We have been working through 14 crystals of space group R-3 to find one with a volume per atom of 13.2 Å³, within 0.8 Å³, by calculating the volume per atom of each candidate in turn with PBE in VASP. The mean atomic mass of every candidate is already known and is listed in the table below.

```
candidate  mean atomic mass (u)
ZrHfSe3                   101.3
Si6C                       25.8
Si6B                       25.6
Zn6O                       58.3
SnF3                       43.9
BeTe6                     110.7
Hf7N                      157.9
HfTaN3                     80.3
Sc                         45.0
Be6S                       12.3
In6O                      100.7
K                          39.1
MoBr3                      83.9
CaAl6C                     26.7
```

Among crystals of space group R-3, a higher mean atomic mass has generally gone together with a larger volume per atom in earlier results, so the search was steered accordingly.

Our starting point was CaAl6C, for which the calculation gave 17.4 Å³. With the value above the target, we moved to Si6B, whose mean atomic mass of 25.6 u is lower, and found 13.4 Å³. With this result the sought crystal had been found, and no further candidates were examined.